Using UPET 0.3.1 with PET-OMAD-S, runs for Cu6SiSn (Pmm2) at different values of strain along [010] under uniaxial stress are made until the density comes within 0.01 g/cm³ of 8.64 g/cm³. Of all possible settings, only -1.2, 0, +1.2 and +2.4 % can be used in a run.

At +2.4 %, the first calculation returns 8.59 g/cm³.

Result too low at this point. It is known that stretching a crystal usually lowers its density. Following that, 0 % was tried and gave 8.64 g/cm³. That is within tolerance, so the search stops here.